Which of 13 crystals of three elements comes to a minimum direct gap of 4.314 eV, within 0.200 eV? Calculations with LDA in ABINIT 10.8.3, made one candidate at a time, answer this.

Earlier calculations provide the following values of the formation energy for the candidates.

```
candidate             formation energy (eV/atom)
MgSiO3 (R-3)                              -3.159
GaAlN2 (P3m1)                             -1.299
InBN2 (I-42d)                             -0.606
HfGeO4 (Cmmm)                             -2.927
LiBS2 (P3m1)                              -0.665
NaLi2Bi (Heusler)                         -0.566
MgZnTe2 (R3m)                             -0.597
HfSiO4 (F-43m)                            -3.361
GaIn2P3 (Cm)                              -0.259
VCoSi (half-Heusler)                      -0.653
MgSiS3 (R-3)                              -1.014
BaCO3 (C2/m)                              -2.521
RbLiO (P6_3/mmc)                          -1.538
```

In earlier results for crystals of three elements, those with a higher formation energy mostly had a smaller minimum direct gap. I relied on this when choosing the next candidate.

I began with GaAlN2, which gave 3.145 eV. As the result was below the target, the next candidate needed a lower formation energy. RbLiO, with -1.538 eV/atom, gave 2.564 eV. The result for RbLiO moved away from the target, against the rule of thumb, so the formation energy is not all that counts. With the result too low, a lower formation energy was called for, and BaCO3 (-2.521 eV/atom) came next, giving 4.242 eV. That places the crystal within the tolerance, and the search among the candidates ended there.